## A wanted Debye temperature within a set of crystals that contain silicon

Which of these 12 crystals that contain silicon has a Debye temperature of 222 K, within 30 K? We calculate the Debye temperature with PW91 in VASP, one candidate at a time. Here are the candidates together with their known mean atomic mass.

| candidate | structure | mean atomic mass (u) |
|---|---|---|
| SiSn5 | P-3m1 | 103.6 |
| SiGe5 | P-3m1 | 65.2 |
| Si6GeSn | R3m | 45.0 |
| Si7Ge8Sn | P-4m2 | 56.0 |
| Ni3Si | Cu3Au type | 51.0 |
| SiGe | wurtzite | 50.4 |
| HfSiC2 | P-4m2 | 57.6 |
| SiGeO4 | Cmmm | 27.5 |
| SiC | NiAs type | 20.0 |
| SiTeS | I2_12_12_1 | 62.6 |
| SiGe | zinc blende | 50.4 |
| SiGe | NiAs type | 50.4 |

Earlier results for crystals that contain silicon show that those with a higher mean atomic mass mostly have a lower Debye temperature. We use this to guide the choice.

The first candidate is SiGeO4, and its Debye temperature comes out as 887 K.

That is too high, so we turn to a crystal with a higher mean atomic mass: SiGe5, with 65.2 u. It gives 360 K.

Too high. We therefore choose SiSn5, with a higher mean atomic mass of 103.6 u, and obtain 211 K.

The calculation for SiSn5 gives 211 K, which meets the target. In all, the search took three runs.